We have 12 crystals of space group Cm and want the one whose mean nearest-neighbour distance is 2.025 Å, give or take 0.030 Å. Each candidate is calculated separately with PBEsol in Quantum ESPRESSO. The mean atomic mass is already known for every candidate, as listed below.

| candidate | mean atomic mass (u) |
|---|---|
| AlBPN | 20.69 |
| Co3RuSi2Ge2 | 59.91 |
| Sn2TeS | 99.27 |
| Mg2ZnCd2O5 | 41.88 |
| Zn2TeSe | 84.33 |
| Mg2SiGeO6 | 24.53 |
| NaLiGe4N6 | 33.71 |
| Al4SbAs3 | 56.81 |
| Al3Ga3PN5 | 32.59 |
| Al2PN | 24.74 |
| MnCdSe2 | 81.32 |
| Zn2Cd2TeSe3 | 90.01 |

A rule of thumb from earlier work on crystals of space group Cm: where the mean atomic mass is higher, the mean nearest-neighbour distance is mostly larger. This guides the choice here.

The first candidate is Co3RuSi2Ge2, and its mean nearest-neighbour distance comes out at 2.341 Å. We are above the target, so I chose NaLiGe4N6, which has a lower mean atomic mass (33.71 u). The calculation gives 1.886 Å. A linear estimate from the last two results suggests a mean atomic mass of about 41.71 u. Among those left, Mg2ZnCd2O5 is closest with 41.88 u. Its result is 2.015 Å. So this crystal is the one, found after three runs.